We search among 16 crystals of space group R-3 that contain oxygen for one with a minimum direct gap of 4.806 eV within 0.100 eV, computing one candidate at a time with HSE06 in VASP.

We take the formation energy of each candidate from earlier calculations and collect it in the table below.

| candidate | formation energy (eV/atom) |
|---|---|
| TiZnO3 | -2.567 |
| ZnGeO3 | -1.679 |
| CdSnO3 | -1.494 |
| La2MgGeO6 | -3.009 |
| CaSnO3 | -2.341 |
| ZnSiO3 | -2.296 |
| Sr2ScBiO6 | -2.519 |
| MgNiO3 | -1.575 |
| LiVO3 | -2.416 |
| Sc6TeO12 | -3.259 |
| Ba2TaBiO6 | -2.622 |
| ZrCdO3 | -2.600 |
| Ba2LaTaO6 | -3.243 |
| CdSiO3 | -2.097 |
| HfCdO3 | -2.672 |
| La2AlInO6 | -3.028 |

Among crystals of space group R-3 that contain oxygen, a higher formation energy has mostly gone together with a smaller minimum direct gap in earlier results, and the search makes use of this.

We start with LiVO3. The calculation gives 4.191 eV. To raise the result, we pick Ba2TaBiO6, whose formation energy is lower at -2.622 eV/atom. The calculation gives 3.636 eV. The rule of thumb fails for Ba2TaBiO6, so more than the formation energy matters here. We go on with the search. To raise the result, we pick Ba2LaTaO6, whose formation energy is lower at -3.243 eV/atom. The calculation gives 5.269 eV. The last two results define a line that meets the target at a formation energy of roughly -3.067 eV/atom. We choose La2AlInO6, with -3.028 eV/atom, and get 6.054 eV. The result for La2AlInO6 moves away from the target, against the rule of thumb. The formation energy is not all that counts. We continue the search. Since the result is too high, we go to a higher formation energy: HfCdO3, at -2.672 eV/atom, gives 4.747 eV. This crystal is the one the search looks for, and the search ends after five runs.